### Finding the biaxial strain in the (001) plane that gives CoCuSi2 (Pmc2_1) a chosen density

We want to find the biaxial strain in the (001) plane at which CoCuSi2 (Pmc2_1) has a density of 6.04 g/cm³, give or take 0.01 g/cm³. To do so, we run calculations with PBEsol in VASP. It helps to keep in mind that the calculations cover just 0, +0.75, +1.5 and +2.25 %, and nothing beyond these settings.

The search opens at 0 %, with a result of 6.09 g/cm³.

It is known that stretching a crystal usually lowers its density. Because the result obtained so far is too high, the next run uses +0.75 %, and it yields 6.04 g/cm³.

The target of 6.04 g/cm³ has now been reached closely enough, and the search finishes after two runs.